Determination of the strain along [110] under uniaxial stress that gave SrTiO3 (cubic perovskite) the wanted volume per atom

Calculations with PBEsol in VASP were run to find the strain along [110] under uniaxial stress that brought the volume per atom of SrTiO3 (cubic perovskite) to 11.98 Å³ within 0.02 Å³. Runs were possible only at -2.4, -1.2, 0, +1.2 and +2.4 %.

At 0 %, the initial run yielded 11.83 Å³. The last result was too low. The next setting, +1.2 %, was chosen on the side indicated by the fact that stretching a crystal usually gives it more volume. It gave 11.90 Å³. The last two runs, joined by a straight line, indicated about +2.6 %. At +2.4 %, the closest available, the result was 11.98 Å³. That value lay within the tolerance, and the search was closed.